**Controlling the density of Rb2TeCl6 (Fm-3m) through the share of Cl replaced by Br**

To locate the share of Cl replaced by Br giving a density of 4.44 g/cm³ (within 0.05 g/cm³) for Rb2TeCl6 (Fm-3m), a series of LDA calculations was run in SIESTA. The grid of settings comprised 0, 16.7, 50, 83.3 and 100 % only.

At 0 %, the initial calculation yielded 3.52 g/cm³. The starting run was made at the end of the available range, and its value was too low. Only settings on one side were left, and 16.7 % was tried next. It gave 3.71 g/cm³.

A straight line through the last two runs reached the target at about 81 %. The nearest available setting was 83.3 %, which gave 4.41 g/cm³. With this result inside the tolerance, the search ended.